This search looks for the strain along [001] under uniaxial stress that brings the uniaxial stress of WP2 (C2/m) to 4.16 GPa, with a tolerance of 0.70 GPa, using r2SCAN calculations run in VASP 6.6.1. Only the settings -2.4, -1.2, +1.2 and +2.4 % were available for the runs.

At -1.2 %, the starting point, the result is -3.68 GPa.

Because more stretching needs more tensile stress, a result that is too low tells us which side of the range to try next. We therefore choose +1.2 % and obtain 3.79 GPa.

The search is therefore complete after two runs.